# Finding the share of Si replaced by Ge that gives Si (diamond) a chosen Young's modulus

We look for the share of Si replaced by Ge that gives Si (diamond) a Young's modulus of 167 GPa, within 2 GPa, using r2SCAN+rVV10 calculations in VASP. The available runs cover 0, 25, 50, 75 and 100 % and nothing in between.

The first run, at 25 %, gives 160 GPa. To see which way the value moves after a first result that is too low, we add a run at 0 % and obtain 167 GPa. With the target reached within the tolerance, no further runs are needed. In total the search took two runs.